Tuning the lattice parameter a of Ni3Pd (Fm-3m) through the pressure

Using VASP 6.6.1 with PBE, runs at several settings were made to find the pressure at which the lattice parameter a of Ni3Pd (Fm-3m) is 5.7845 Å, within 0.0040 Å. Only the settings 0, 2, 4 and 8 GPa were available for the runs.

Starting at 4 GPa, the calculation returns 5.7624 Å.

It is known that pressure usually shortens the lattice parameters. As the current value was too low, this pointed towards 2 GPa, and that run returned 5.7825 Å.

That is within the tolerance, so this run concluded the search.